Which of 11 crystals of space group Pmmm has a maximum zone-centre phonon frequency without LO shift of 1328 cm⁻¹, within 50 cm⁻¹? Maximum zone-centre phonon frequency without LO shift is calculated for one candidate at a time with LDA in SIESTA 5.4.2. The following table lists the known mean atomic mass of each candidate.

```json
[
  {"candidate": "Cu2SeI2", "mean atomic mass (u)": 92.0},
  {"candidate": "Zr2SiGe", "mean atomic mass (u)": 70.8},
  {"candidate": "NiCuPdSn", "mean atomic mass (u)": 86.8},
  {"candidate": "CuAuPd4Sn2", "mean atomic mass (u)": 115.5},
  {"candidate": "Ta3W5", "mean atomic mass (u)": 182.8},
  {"candidate": "Ta2SiGe", "mean atomic mass (u)": 115.7},
  {"candidate": "AlCuAgPt", "mean atomic mass (u)": 98.4},
  {"candidate": "Ru3W", "mean atomic mass (u)": 121.8},
  {"candidate": "KMgHBr2", "mean atomic mass (u)": 44.8},
  {"candidate": "MgAgHBr2", "mean atomic mass (u)": 58.6},
  {"candidate": "LiSbS2", "mean atomic mass (u)": 48.2}
]
```

For crystals of space group Pmmm, earlier results indicate that the maximum zone-centre phonon frequency without LO shift is mostly lower where the mean atomic mass is higher. Candidates are selected accordingly.

1. The search starts with Ta2SiGe, which gives 365 cm⁻¹.
2. The result falls short of the target. The next choice, KMgHBr2, has a lower mean atomic mass of 44.8 u and gives 1342 cm⁻¹.

Search complete: this crystal meets 1328 cm⁻¹.